Tuning the lattice parameter c of Al2GaCu2 (P3m1) by pressure

This section determines, by MACE-MPA-0 calculations in MACE, the pressure for which the lattice parameter c of Al2GaCu2 (P3m1) is 4.9080 Å, within 0.0050 Å. The admissible settings for a run are limited to 0, 2, 4, 6 and 8 GPa.

Starting at 0 GPa, the calculation gives 5.0111 Å. At this stage the result was too high. It is known that pressure usually shortens the lattice parameters. Accordingly, the search moved to 4 GPa, where the calculated value was 4.9532 Å.

A linear estimate from the last two runs places the target near 7.1 GPa. The closest available setting is 8 GPa, which gives 4.9069 Å. This result lies within the tolerance, and the search ended.